I searched for the biaxial strain in the (010) plane that gives GaInO3 (C2/m) a volume per atom of 12.9 Å³, accepting a deviation of 0.1 Å³. All runs used PBEsol with VASP 6.6.1. Runs are possible at 0, +1.5, +3 and +4.5 % and at no other settings.

At 0 %, the calculation gives 12.4 Å³. Because stretching a crystal usually gives it more volume, and the current value is too low, the appropriate next step is +1.5 %. The run there gives 12.6 Å³.

Going further in the same direction, at +3 %, the result was 12.9 Å³. This meets the target within the tolerance. The search is complete after three runs.